To find the biaxial strain in the (001) plane at which ThTc2Si2 (I4/mmm) attains a density of 9.228 g/cm³, within 0.007 g/cm³, we performed a series of PBEsol calculations with the unnamed code. Since runs are possible only at -1.6, -0.8, 0, +0.8 and +1.6 %, the answer is restricted to these values.

We began at 0 %, where the calculation yields 9.259 g/cm³.

It is known that stretching a crystal usually lowers its density. As the current result was too high, this pointed to +1.6 % as the next setting, and the run there gave 9.207 g/cm³.

Drawing a straight line through the last two points suggests that the target is reached at roughly +0.95 %. At the nearest available setting, +0.8 %, the calculation yields 9.226 g/cm³.

This value lies within the tolerance, so the search was complete after three runs.